# Screening crystals that contain oxygen for a wanted value of effective electron mass

Problem: which of 11 crystals that contain oxygen has an effective electron mass of 0.594 mₑ, within 0.020 mₑ? I calculate the effective electron mass with r2SCAN-L in VASP, one candidate at a time. I start from the band gaps found in earlier calculations, listed here for each candidate.

| candidate | structure | band gap (eV) |
|---|---|---|
| Mg2GeSnO6 | C2/m | 2.64 |
| Sc2ZnO4 | R3m | 2.93 |
| SbNO | I2_12_12_1 | 1.20 |
| HfZn2SnO6 | R3 | 2.65 |
| BeO | P4_2/mnm | 7.63 |
| Si3SnO8 | P3 | 3.67 |
| LiAlC2O6 | R-3 | 4.93 |
| MgSc2O4 | R3m | 3.03 |
| Li3BiO4 | I-42m | 1.49 |
| SnSiO4 | P6_3 | 3.28 |
| In2Ge2O7 | C2/m | 2.24 |

Among crystals that contain oxygen, a larger band gap has mostly gone with a larger effective electron mass in earlier results, and this guides my choice. I start with Li3BiO4, whose effective electron mass comes out as 0.517 mₑ. The result is below the target. Next I try In2Ge2O7, whose band gap is larger (2.24 eV), and obtain 0.253 mₑ. Contrary to the rule of thumb, In2Ge2O7 brings me further from the target. I note that the band gap is not all that counts and carry on. To bring the value up I need a larger band gap, so I calculate LiAlC2O6 (4.93 eV) and find 1.197 mₑ. I draw a straight line through the last two results. It meets the target at a band gap near 3.21 eV, so I take SnSiO4, with 3.28 eV, and get 0.595 mₑ. With this I have found the crystal for the target of 0.594 mₑ after four runs.